The shear strain between [11-20] and [1-100] is sought at which BN (P6_3/mmc) has a band gap of 4.665 eV, within 0.010 eV, using calculations with r2SCAN+rVV10 in VASP 6.6.1. Calculations are available only at 0, +2.25, +4.5 and +6.75 %.

At 0 %, the first run yields 4.744 eV.

The first run, at the extreme end of the available settings, gives a value above the target, so only the settings on one side remain. The next is +2.25 %, which gives 4.663 eV.

The search thus ends after two runs, the target of 4.665 eV being met within the tolerance.

An interpolation between the runs places exactly 4.665 eV at about +2.19 %.